This section asks one question. What pressure gives La2TiFeS6 (Fm-3m) a mean nearest-neighbour distance of 2.397 Å, within 0.002 Å? Runs with PBEsol in the unnamed code settle it. Only the settings 0, 1.5, 3, 4.5 and 6 GPa are available for runs.

First, a run at 0 GPa. It gives 2.417 Å. The current result is too high. Because pressure usually brings the atoms closer together, the search turned to 1.5 GPa, which gave 2.406 Å.

A linear estimate from the last two runs points to about 2.7 GPa. We run the closest setting, 3 GPa, and get 2.396 Å. This is within the tolerance, and the search ends.